**Selecting from crystals that contain vanadium by mean nearest-neighbour distance**

Using SevenNet-l3i5 in SevenNet 0.13.0, candidates from 12 crystals that contain vanadium are calculated one after another until one has a mean nearest-neighbour distance of 2.500 Å, within 0.030 Å. Already available for all candidates is the mean atomic mass:

| candidate | mean atomic mass (u) |
|---|---|
| V6AlIn (Pm-3) | 55.9 |
| Ta3Nb4VN8 (Cm) | 67.3 |
| Ti2Nb3VN6 (P3m1) | 42.5 |
| TiVMnCo (P4mm) | 53.2 |
| K2VAgS4 (Fddd) | 45.7 |
| Ti4V2MoN7 (R3m) | 34.8 |
| TiV2MoN4 (P3m1) | 37.7 |
| V3Sn (Pm-3n) | 67.9 |
| V2MnFeO7 (C2) | 29.5 |
| V4CN3 (P3m1) | 32.2 |
| VCrO3 (R3c) | 30.2 |
| ScZrVMn (Pmmm) | 60.5 |

Earlier results for crystals that contain vanadium show that those with a higher mean atomic mass mostly have a larger mean nearest-neighbour distance. This guides the choice here.

Calculated first, ScZrVMn has a mean nearest-neighbour distance of 2.808 Å. That is too high, so a crystal with a lower mean atomic mass is next: Ti2Nb3VN6, at 42.5 u. It gives 2.140 Å. A straight line through the last two results puts the target at a mean atomic mass of about 52.2 u. Of those left, TiVMnCo comes nearest (53.2 u) and gives 2.502 Å. This crystal is the one looked for, found after three runs.